The task was to find the biaxial strain in the (010) plane at which the in-plane stress of Ag2HgSiTeSe3 (Cm) reached -1.034 GPa, within 0.100 GPa. This was determined with PBEsol calculations in VASP. Runs were possible only at -1.5, -0.75, +0.75 and +1.5 %.

The first run, at -0.75 %, gave -0.543 GPa.
Because more stretching needs more tensile stress, and because the value so far was too high, the search continued with -1.5 %. This run gave -1.068 GPa.
The result met the target of -1.034 GPa within the tolerance, so no further runs were made.
Interpolation between the runs placed the exact value of -1.034 GPa at about -1.451 %.